To find the pressure at which Tl3AsSe3 (R3m) has a mean nearest-neighbour distance of 2.714 Å within 0.002 Å, runs at several settings are calculated with r2SCAN in GPAW 26.7.0. Calculations are available only at 0, 1, 2 and 3 GPa.

The calculation at 0 GPa, the first in the series, gives 2.726 Å. So far the value is too high. It is known that pressure usually brings the atoms closer together, and this points to 2 GPa as the next setting. The calculation there gives 2.703 Å. A straight line through the last two runs reaches the target at about 1.0 GPa. The nearest available setting is 1 GPa, which gives 2.714 Å. Since the value is now within the tolerance, no further runs are needed. The search took three runs in all.